Identification of a crystal with a prescribed maximum zone-centre phonon frequency without LO shift among crystals of three elements

Which of 12 crystals of three elements has a maximum zone-centre phonon frequency without LO shift of 261.4 cm⁻¹, within 20.0 cm⁻¹, is examined here with PBEsol in VASP, the maximum zone-centre phonon frequency without LO shift being calculated for one candidate at a time. Earlier calculations provide the bulk modulus for each candidate, as summarized below.

```
candidate  structure  bulk modulus (GPa)
Nb6CN2         P-31m              270.98
AlIn3P4        I-42m               71.48
Sn2SeS3         R-3m               39.72
ZrTaSi          Ima2              176.44
Ti3Cu2Mo       P-3m1              157.33
TiNb2N3       I4/mmm              323.84
Cd3Te2Se        Imm2               44.78
LiCoO2          R-3m              160.68
Na2Cd3Se4      P-43m               36.43
ScSbO4          Cmmm              186.44
LiNbO2      P6_3/mmc              165.63
ZrCu2Si2      I4/mmm              157.02
```

The choice of candidates was guided by earlier results for crystals of three elements, according to which those with a higher bulk modulus mostly show a higher maximum zone-centre phonon frequency without LO shift.

Calculation of ScSbO4 as the first candidate yields 755.2 cm⁻¹. This result is too high, so a crystal with a lower bulk modulus is taken next: Na2Cd3Se4, with a bulk modulus of 36.43 GPa. It gives 264.1 cm⁻¹. This crystal is therefore the one that was sought, and the search was concluded after two runs.